This search looks for the biaxial strain in its plane at which PtS2 (single layer) has an electron affinity of 4.635 eV, within 0.010 eV. Each run uses r2SCAN in VASP. Runs are available only at 0, +1, +2 and +4 %.

At 0 %, the first run gives 4.599 eV. The starting setting was the most extreme one available. Its value fell short of the target. Settings on the far side do not exist, so the search moved the other way. With +1 %, the value is 4.638 eV. No further runs are needed. The tolerance is met. Interpolation between the runs puts an exact 4.635 eV at about +0.92 %.